At which biaxial strain in the (010) plane does WPb3BrClO5 (Cmcm) reach a density of 7.993 g/cm³, within 0.006 g/cm³? I worked this out with r2SCAN calculations in the unnamed code. Runs are possible at -3, -2, -1 and 0 % and at no setting in between.

Starting at -3 %, the calculation gave 8.024 g/cm³. With the current value too high, and given that stretching a crystal usually lowers its density, the sensible next step was -2 %. It produced 7.995 g/cm³. With that, the target of 7.993 g/cm³ is met within the tolerance, and the search is done.